## Tuning the mean nearest-neighbour distance of TaNb2VO10 (Pm) through the pressure

For TaNb2VO10 (Pm), the pressure is varied until the mean nearest-neighbour distance reaches 1.8239 Å within 0.0006 Å. Each run is a PBEsol calculation in VASP. Results are available for 0, 4, 8 and 12 GPa, and nowhere in between.

At 0 GPa, the starting run gives 1.8270 Å. So far the result is too high, and pressure usually brings the atoms closer together. This points to 8 GPa as the next setting. It gives 1.8195 Å. A linear estimate from the previous two runs gives about 3.3 GPa. Next comes 4 GPa, the nearest available setting, with 1.8238 Å. With the target of 1.8239 Å met within the tolerance, the search ends.